Step by step: setting the volume per atom of MoSe2 (R3m) with the strain along [0001] under uniaxial stress

For MoSe2 (R3m), we want to find the strain along [0001] under uniaxial stress at which the volume per atom comes to 20.655 Å³, within 0.040 Å³. We answer this with calculations using r2SCAN+D3(BJ) in VASP 6.6.1. The settings available to us are limited to -2, -1, 0, +1 and +2 %, so the search has to stay within these values.

As a starting point we choose 0 %, and the calculation gives 20.452 Å³. At this point the result is too low. Here a basic fact helps us: stretching a crystal usually gives it more volume. Following it, we choose +2 % for the next run and obtain 20.815 Å³. A linear estimate from the last two runs puts the target at about +1.1 %. The nearest setting we can use is +1 %, which gives 20.631 Å³. Because this is within the tolerance, the search is finished after three runs.